# Crystals of four elements: crystal with a given minimum direct gap

Question: which of the 12 crystals of four elements has a minimum direct gap of 3.150 eV, within 0.090 eV? The minimum direct gap is calculated with PBE in VASP, one candidate at a time. Values of formation energy from earlier calculations are as follows.

| candidate | structure | formation energy (eV/atom) |
|---|---|---|
| ZrSiN2O | Cm | -1.73 |
| La2ScTaO7 | Cmmm | -3.18 |
| CaSc2ZrO6 | R32 | -3.26 |
| NaMn2InS4 | I-42m | -0.73 |
| Sc2Al3InN6 | Amm2 | -1.03 |
| GaB3Sb2P2 | R3m | 0.10 |
| Mg8Te3SeS4 | P3m1 | -1.15 |
| Al2Ga3Sb2As3 | I-4m2 | -0.27 |
| SiGe3Sn2N8 | C2 | -0.02 |
| CaMg2HgO4 | R3m | -2.05 |
| Zn4TeSe2S | I-4 | -0.65 |
| ScAl2GaN4 | P4mm | -1.01 |

Trend for crystals of four elements from earlier results: higher formation energy, mostly smaller minimum direct gap. The candidates are chosen accordingly.

Starting with ZrSiN2O, the minimum direct gap comes out as 2.774 eV.

Too low. Next candidate, lower in formation energy: La2ScTaO7 (-3.18 eV/atom), with 2.801 eV.

Too low, so a crystal with a lower formation energy is next: CaSc2ZrO6, with formation energy -3.26 eV/atom. It gives 3.149 eV.

The target is 3.150 eV, and this crystal meets it. Total: three runs.